The mean nearest-neighbour distance of crystals that contain scandium and the search for a match

There are 11 crystals that contain scandium to choose from. We want one with a mean nearest-neighbour distance of 2.1628 Å, give or take 0.0300 Å. Each candidate is calculated in turn with CHGNet 0.3.0 in the chgnet package.

We already know the mean atomic mass of all candidates. Here it is.

\begin{tabular}{lr}
\hline
candidate & mean atomic mass (u) \\
\hline
ScTiAlBiO6 (R3) & 42.5 \\
ScIn3 (Cu3Au type) & 97.4 \\
BaSc2HfO6 (P4/mmm) & 50.2 \\
ScNi (CsCl type) & 51.8 \\
LaScAlBiO6 (R3) & 51.6 \\
ScNi2Si2 (I4/mmm) & 43.7 \\
Sc2SeC (R-3m) & 45.2 \\
ScAlN2 (C2/m) & 25.0 \\
YSc2Al2N5 (R3m) & 30.3 \\
ScPt3 (Cu3Au type) & 157.5 \\
YScAl2O6 (P-3m1) & 28.4 \\
\hline
\end{tabular}

Earlier results give a useful hint, at least for crystals that contain scandium. The mean atomic masses and mean nearest-neighbour distances mostly move together. So a candidate with a higher mean atomic mass likely has a larger mean nearest-neighbour distance.

The search begins with ScIn3. The calculation gives 3.2338 Å. The result is above the target. We turn to a crystal with a lower mean atomic mass: ScAlN2, at 25.0 u. Its result is 2.1031 Å. Draw a straight line through the last two points. It reaches the target at a mean atomic mass of roughly 28.8 u. YScAl2O6, at 28.4 u, is the closest match left. It gives 1.9346 Å. This goes the wrong way. YScAl2O6 did not follow the trend, which shows that the mean atomic mass alone does not decide. We continue. To bring the value up, we need a higher mean atomic mass. BaSc2HfO6 has 50.2 u and gives 2.1449 Å. BaSc2HfO6 meets the target of 2.1628 Å, with 2.1449 Å. The search took four runs.